Our goal is a density of 5.74 g/cm³ for ZnO (wurtzite), within 0.01 g/cm³, and the setting we can change is the biaxial strain in the (0001) plane. We find it by running LDA calculations in VASP. The settings available to us are limited to 0, +1.2, +2.4 and +3.6 %, so the search has to stay within these values.

Our first calculation is at 0 %, and the result is 5.91 g/cm³. The value so far is too high. We know that stretching a crystal usually lowers its density, so the next setting should lie on the side this points to. We try +1.2 %, which gives 5.85 g/cm³. If we draw a straight line through the last two results, it meets the target at roughly +3.4 %. We take the closest available setting, +3.6 %, and get 5.74 g/cm³. That result lies within the tolerance, and we can stop here. The search took three runs.